Exercise: find the share of S replaced by Se for which the formation energy of SnS2 (Fd-3m) equals -0.349 eV/atom to within 0.001 eV/atom. We use PET-OMat-S, as implemented in UPET. The allowed settings are 0, 12.5, 50, 87.5 and 100 %, and no others.

We begin at 0 %. The result is -0.385 eV/atom. A first result below the target at the outermost setting leaves only one direction open. The search therefore turns to 50 % and finds -0.360 eV/atom. We draw a straight line through the last two results. It meets the target near 72 %. We run at 87.5 %, the closest setting, and get -0.348 eV/atom. The result agrees with the target -0.349 eV/atom within the tolerance. We stop after three runs.